Locating a crystal with a given elastic constant C11 among crystals with the spinel structure

An elastic constant C11 of 80.41 GPa is wanted, within 6.00 GPa. The candidates are 9 crystals with the spinel structure. Each is calculated in turn, with PBE in VASP 6.6.1. Earlier calculations give the following values of mean nearest-neighbour distance for the candidates.

| candidate | mean nearest-neighbour distance (Å) |
|---|---|
| CaRh2O4 | 2.1000 |
| Y2CdSe4 | 2.7477 |
| Lu2CdS4 | 2.6056 |
| ZnIn2O4 | 2.1003 |
| ZnAl2O4 | 1.9394 |
| HgAl2Se4 | 2.6074 |
| Ga2CdO4 | 2.0608 |
| ZnGa2O4 | 2.0083 |
| Mg2SnO4 | 2.0251 |

Earlier results are available for crystals with the spinel structure. They show that those with a larger mean nearest-neighbour distance mostly have a lower elastic constant C11, and the candidates are chosen accordingly.

The first candidate is ZnGa2O4. Its elastic constant C11 comes out as 232.53 GPa.

The result is too high. A larger mean nearest-neighbour distance is therefore sought. Lu2CdS4 is chosen (2.6056 Å), and it gives 88.87 GPa.

By a linear estimate, a mean nearest-neighbour distance of about 2.6408 Å is needed. The closest remaining candidate is HgAl2Se4 (2.6074 Å). The result is 77.21 GPa.

This crystal meets the requirement. The search is finished after three runs.